## Data on crystals that contain hafnium: selection by mean nearest-neighbour distance

A crystal with a mean nearest-neighbour distance of 2.6475 Å, to within 0.0400 Å, is to be found among 13 crystals that contain hafnium. Each candidate is calculated in turn with r2SCAN in GPAW.

The mean atomic mass of each candidate is already known and is listed below.

| candidate | mean atomic mass (u) |
|---|---|
| HfRh (CsCl type) | 141 |
| Hf2Sn2SeS7 (Cm) | 75 |
| HfGeO4 (I4_1/a) | 53 |
| ZrHf2Ti2N5 (Imm2) | 61 |
| ZrHfTiNbSi4 (Pm) | 65 |
| Hf2NbCN2 (P-3m1) | 82 |
| Ba4Zr2HfTiO12 (I4mm) | 58 |
| Hf2SiSnO8 (I-4m2) | 53 |
| HfTaIr6 (Fm-3m) | 189 |
| HfGe (zinc blende) | 126 |
| HfTiN2 (C2/m) | 64 |
| K2HfF6 (Fm-3m) | 41 |
| HfP2 (P6/mmm) | 80 |

In the earlier results for crystals that contain hafnium, the mean nearest-neighbour distance was mostly larger for crystals whose mean atomic mass is higher. This trend guided the order in which candidates were examined.

First, HfTaIr6 is calculated, giving a mean nearest-neighbour distance of 2.7735 Å.

Since the value is too high, a candidate with a lower mean atomic mass is chosen. HfGe (126 u) gives 2.6306 Å.

The target of 2.6475 Å is matched within the tolerance by this crystal, and the search was closed after two runs.